The aim is to find, among 13 crystals of 5 elements, a crystal whose formation energy is -3.641 eV/atom within 0.100 eV/atom. Each candidate is calculated in turn with LDA in GPAW 26.7.0. Below, each candidate is listed with its known mean atomic mass.

```
candidate             mean atomic mass (u)
Sc4ZrHfSi2O14 (Cm)                   33.17
FeCoPdPtB4 (P1)                      57.44
Zn8Cd2TeSe4S5 (Pm)                   67.58
BaSrTiSnO6 (Pmmm)                    48.75
AlGaIn2Sb2As2 (Pmm2)                 89.96
Cd2Hg2Te2SeS (Pmm2)                 124.03
LaTaSiGeO8 (I-4m2)                   45.71
BaSrZrTiO6 (F-43m)                   46.00
Ba4ZrHfSi4O16 (P4)                   45.67
AlGaIn2B2As6 (Cm)                    66.46
Cs2Hg2Sb2SeS5 (Cm)                   95.82
TaWMoAs2P (Cm)                      106.93
Al2In4B2Sb3As5 (C2)                  79.67
```

We rely on a trend found in earlier results for crystals of 5 elements. A higher mean atomic mass there mostly comes with a higher formation energy. This trend informs which candidate to try.

1. Starting with FeCoPdPtB4, the result is -0.264 eV/atom.
2. Since the value is too high, Ba4ZrHfSi4O16 is taken next for its lower mean atomic mass of 45.67 u. The result is -3.364 eV/atom.
3. The result is above the target. A lower mean atomic mass is chosen next: Sc4ZrHfSi2O14, with 33.17 u, which gives -3.601 eV/atom.

The crystal therefore meets the target. No further candidates were examined.